Locating the biaxial strain in the (0001) plane at which GaBAs2 (R3m) reaches the wanted minimum direct gap

Goal: find the biaxial strain in the (0001) plane at which the minimum direct gap of GaBAs2 (R3m) reaches 0.816 eV, within 0.010 eV. We run r2SCAN calculations in VASP. We can run the calculations only at -2.25, -1.5, -0.75 and 0 %.

We begin with 0 %, which yields 0.602 eV. At the extreme setting tried first, the value is too low, so only one direction is open. The next run takes -0.75 % and returns 0.671 eV.

A straight line through the last two runs reaches the target at about -2.33 %. The nearest available setting is -2.25 %, and it gives 0.810 eV. The value is close enough to 0.816 eV, so the search closes after three runs.